Which of 8 films that contain molybdenum has a density of states near the Fermi level of 0.58 states/eV per atom, within 0.03 states/eV per atom? To find out, I calculated the density of states near the Fermi level for one candidate at a time. I used PBE in Quantum ESPRESSO 7.5.

The next table shows one value per candidate. It is the mean nearest-neighbour distance, taken from earlier calculations.

```
candidate,crystal structure,film,mean nearest-neighbour distance (Å)
CsFeMoP2(100),I-4m2,7.9 Å,2.573
PtMo(100),Pmma,4.5 Å,2.619
MoC(11-20),WC type,4.4 Å,2.074
ZrMoN2(11-20),P-6m2,4.5 Å,2.055
TaWMo(11-20),P3m1,9.1 Å,2.687
Ta2NbMo3(100),–,"10 Å, Nb at the surface",2.697
Mo2C(001),Pbcn,10.4 Å,2.083
NbMo(100),Cmmm,8.1 Å,2.682
```

Earlier results for films that contain molybdenum show a trend. Those with a larger mean nearest-neighbour distance mostly have a higher density of states near the Fermi level. We use this to guide the choice.

For the first run, I chose TaWMo(11-20). Its calculated density of states near the Fermi level is 0.73 states/eV per atom. The last result is above the target. So I looked for a smaller mean nearest-neighbour distance. PtMo(100) has a mean nearest-neighbour distance of 2.619 Å and gives 1.26 states/eV per atom. The result for PtMo(100) moved away from the target, against the rule of thumb. So the mean nearest-neighbour distance is not all that counts. The search continues. Since the value is too high, the search moves to a smaller mean nearest-neighbour distance. The next candidate is ZrMoN2(11-20), with 2.055 Å. It gives 0.59 states/eV per atom. This crystal meets the target. No further candidates need to be checked.